Question: at which share of Pb replaced by Ge does the density of PbSe (I4/mmm) reach 6.34 g/cm³, within 0.10 g/cm³? Calculations with rev-vdW-DF2 in Quantum ESPRESSO answer it. Runs are possible only at the following settings: 0, 25, 50, 75 and 100 %.

The first run, at 0 %, gives 8.10 g/cm³.

Since the first run sat at one end of the range and came out too high, only the settings on the opposite side are left. 50 % is next and gives 6.99 g/cm³.

A linear estimate from the last two runs gives about 79 %. The next run uses the nearest setting, 75 %, and gives 6.36 g/cm³.

That is within the tolerance. The search stops here, after three runs.